The question is which pressure gives ZnSe (zinc blende) a lattice parameter a of 5.718 Å, within 0.002 Å. It was answered by calculations with PBE in Quantum ESPRESSO. Bear in mind that we can only look at 0, 0.5, 1 and 1.5 GPa, since those are the settings for which runs can be done here.

The search begins at 1.5 GPa, which gives 5.687 Å.

The value so far is too low. Since pressure usually shortens the lattice parameters, the next setting to try is 1 GPa, which gives 5.702 Å.

A straight-line estimate through the last two runs lands at about 0.47 GPa. Since 0.5 GPa is the nearest available setting, that was run next, giving 5.718 Å.

That is close enough to the target of 5.718 Å, and the search ends.

The following table gathers the runs described above, listed in the sequence in which they were made.

```
pressure (GPa)  a (Å)
1.5             5.687
1               5.702
0.5             5.718
```